Which of 15 crystals that contain tin has a transverse speed of sound of 1.59 km/s within 0.08 km/s? Candidates are calculated one at a time with MACE-MPA-0 in MACE 0.3.16. The mean atomic mass of each candidate is already known and is listed below.

```
candidate	structure	mean atomic mass (u)
Ge4Sn	R3m	82
GeSnPbC	P3m1	103
Hf2GeSnO8	Cmmm	56
AlCoRuSn	P4mm	76
SnSiO4	Cc	35
Ni3Cu2Sn2	C2/m	77
Cu3Ag3Sn2	Pmm2	94
SrTi2SnO6	P4/mmm	40
Ba2Sn3	Immm	126
MoSn2	I4/mmm	111
Ba2RuSnO6	C2/m	59
HfPtSn2Se8	C2/m	104
BaSrHfSnO6	P4/mmm	62
ZrSnC2	P-4m2	58
HfSiGeSnO8	I-4m2	44
```

For crystals that contain tin, earlier results show that those with a higher mean atomic mass mostly have a lower transverse speed of sound. The next candidate is chosen on this basis.

The search starts with GeSnPbC, which gives 1.32 km/s. To raise the value, a crystal with a lower mean atomic mass is taken: Cu3Ag3Sn2, at 94 u. Its result is 1.56 km/s. The target of 1.59 km/s is met by this crystal, and the search stops here.